Selecting among crystals of space group I2_12_12_1 that contain arsenic a crystal with a chosen longitudinal speed of sound

The task is to find, among 10 crystals of space group I2_12_12_1 that contain arsenic, a crystal whose longitudinal speed of sound is 3.95 km/s, allowing a deviation of 0.05 km/s. We calculate the candidates one after another with PET-MAD-S 1.6 in UPET.

The following table gives the mean nearest-neighbour distance for every candidate. These values were obtained in earlier calculations.

\begin{tabular}{lr}
\hline
candidate & mean nearest-neighbour distance (Å) \\
\hline
CdSnAsP & 2.571 \\
CdPbAsP & 2.607 \\
ZnSnAsP & 2.445 \\
BeGeAsP & 2.246 \\
MgSnAsP & 2.564 \\
ZnGeAsP & 2.381 \\
MgSiSbAs & 2.504 \\
HgSiSbAs & 2.519 \\
ZnSiSbAs & 2.469 \\
MgGeSbAs & 2.558 \\
\hline
\end{tabular}

Earlier results for crystals of space group I2_12_12_1 that contain arsenic show that those with a larger mean nearest-neighbour distance mostly have a lower longitudinal speed of sound. We use this trend to guide our choice.

Our starting candidate is MgGeSbAs, whose longitudinal speed of sound is found to be 4.25 km/s.

Because this is too high, the next run is for CdPbAsP, a crystal with a larger mean nearest-neighbour distance (2.607 Å). It yields 3.60 km/s.

If we draw a straight line through the last two results, we expect the target near a mean nearest-neighbour distance of 2.581 Å. The closest remaining crystal is CdSnAsP (2.571 Å), which yields 4.17 km/s.

At this point the search has no crystal to propose. With 3.95 km/s as the goal, the results so far and the rule we followed indicate a mean nearest-neighbour distance between 2.571 Å and 2.607 Å for the wanted crystal. None of the remaining candidates has a value in that range. For reference, the closest result was that of CdSnAsP, at 4.17 km/s.